It is to be found which of 14 crystals of space group P-6 that contain nitrogen reaches a bulk modulus of 232.01 GPa to within 8.00 GPa. For this, SevenNet-l3i5 calculations in SevenNet 0.13.0 are run on one candidate at a time.

The following table lists the mean nearest-neighbour distance of the candidates, taken from earlier calculations.

```
candidate    mean nearest-neighbour distance (Å)
Ge3Sn3N8                                   1.915
ZrMoN2                                     2.148
ZrCrN2                                     2.061
Na3Ga2In3N6                                2.050
ZrWN2                                      2.148
TiNbN2                                     2.054
Ta3Al3N8                                   1.882
Ta2NbN3                                    2.093
NbMoN2                                     2.041
Na3Ga2Tl3N6                                2.072
Na3Sc3Ga2N6                                2.029
ZrTaN2                                     2.183
NbAlN2                                     2.026
HfCrN2                                     2.007
```

Among crystals of space group P-6 that contain nitrogen, a larger mean nearest-neighbour distance has mostly been found together with a higher bulk modulus in earlier results. The choice of the next candidate is guided by this.

A first calculation was made for HfCrN2, giving 207.37 GPa.

Since the result was too low, Na3Sc3Ga2N6 was chosen next for its larger mean nearest-neighbour distance of 2.029 Å. A value of 80.04 GPa was obtained.

Contrary to the rule of thumb, Na3Sc3Ga2N6 gave a value further from the target, which shows that the mean nearest-neighbour distance does not decide the matter alone. The search was then continued. Since the result was too low, ZrTaN2 was chosen next for its larger mean nearest-neighbour distance of 2.183 Å. A value of 271.01 GPa was obtained.

That is too high, so the next candidate should have a smaller mean nearest-neighbour distance: ZrWN2, with a mean nearest-neighbour distance of 2.148 Å. It gives 265.58 GPa.

The last result lies above the target, which points to a crystal with a smaller mean nearest-neighbour distance. Ta2NbN3, at 2.093 Å, produces 266.06 GPa.

With Ta2NbN3, the result moved in the wrong direction, contrary to the rule of thumb. The mean nearest-neighbour distance alone is evidently not decisive, and the search was carried on. Since the result was too high, TiNbN2 was chosen next for its smaller mean nearest-neighbour distance of 2.054 Å. A value of 226.41 GPa was obtained.

Since this crystal meets the target, it is taken as the result of the search, which required six runs.